We look for the biaxial strain in the (001) plane that brings the in-plane stress of GaBAs2 (P-4m2) to 2.29 GPa (tolerance 0.50 GPa), calculating with r2SCAN in VASP. Calculations can be done at -2.4, -1.2, +1.2 and +2.4 % and at no other setting.

The search begins at +2.4 %, with a result of 4.17 GPa. We are too high at the moment. Since more stretching needs more tensile stress, +1.2 % is the sensible next step. It comes out at 2.20 GPa. That matches 2.29 GPa within the tolerance, so no more runs are needed.